For LaAuO2 (Pnnm), the biaxial strain in the (010) plane is adjusted until the volume per atom comes to 17.311 Å³, within 0.020 Å³. The volume per atom is calculated with optB88-vdW in SIESTA. Runs are available only at 0, +0.5, +1 and +1.5 %.

Run one is at 0 % and gives 17.201 Å³.

The last result was too low. The next setting was chosen on the side indicated by a known effect. That effect is that stretching a crystal usually gives it more volume. With +1 %, the value is 17.416 Å³.

The last two runs, joined by a straight line, point to about +0.51 %. The next run is at +0.5 %, the nearest setting. It gives 17.313 Å³.

No further runs are needed. The tolerance is met.